# Search over biaxial strain in the (001) plane for a target volume per atom of NiPt3Si3Ge (Pm)

Target: a volume per atom of 14.871 Å³ for NiPt3Si3Ge (Pm), within 0.020 Å³. Parameter: biaxial strain in the (001) plane. Method: PBE in CP2K 2026.2. Only the settings -1.6, -0.8, 0, +0.8 and +1.6 % can be run.

The first run, at 0 %, gives 15.083 Å³.

Given that the present value is too high and that stretching a crystal usually gives it more volume, the appropriate next setting is -0.8 %. It gives 14.979 Å³.

A straight line through the last two runs reaches the target at about -1.63 %. The nearest available setting is -1.6 %, which gives 14.880 Å³.

The result is within the tolerance, so no further runs are needed. Total: three runs.

A complete list of the runs, in order of execution, follows.

| strain (%) | volume per atom (Å³) |
|---|---|
| 0 | 15.083 |
| -0.8 | 14.979 |
| -1.6 | 14.880 |